**Picking a crystal with a set shear modulus from crystals that contain indium**

Calculations with LDA, run in SIESTA 5.4.2, are made one candidate at a time to find which of 13 crystals that contain indium reaches a shear modulus of 65.4 GPa, within 4.0 GPa.

The mean nearest-neighbour distance of each candidate is known from earlier calculations and is listed below.

| candidate | structure | mean nearest-neighbour distance (Å) |
|---|---|---|
| In2BiSb | P-4m2 | 2.84 |
| YInN2 | P4/mmm | 2.37 |
| InSe | R3m | 2.64 |
| Ga2InSb3 | P3m1 | 2.66 |
| InSe | P6_3/mmc | 2.64 |
| GaInN2 | P3m1 | 1.98 |
| Li3In | Fm-3m | 2.80 |
| In2S3 | R-3m | 2.57 |
| GaInSb2 | P3m1 | 2.68 |
| In2O3 | R-3c | 2.12 |
| Al2InAs3 | I-4m2 | 2.48 |
| YSc2InN4 | P4/mmm | 2.26 |
| LiInS2 | P3m1 | 2.38 |

Earlier results for crystals that contain indium show that those with a larger mean nearest-neighbour distance mostly have a lower shear modulus. This guides the choice of candidates.

Calculating InSe (R3m) first gives a shear modulus of 17.9 GPa. The result lies below the target. The next candidate therefore has a smaller mean nearest-neighbour distance: LiInS2, at 2.38 Å, which gives 15.6 GPa. For LiInS2, the result moved away from the target. This shows that the mean nearest-neighbour distance is not the whole story. The search goes on from here. To bring the value up, the search moves to a smaller mean nearest-neighbour distance. With 1.98 Å, GaInN2 is chosen, and it gives 71.1 GPa. A linear estimate from the last two results places the target near a mean nearest-neighbour distance of 2.02 Å. The closest remaining candidate is In2O3 (2.12 Å), which yields 64.5 GPa. This crystal meets the target within the tolerance, which ends the search after four runs.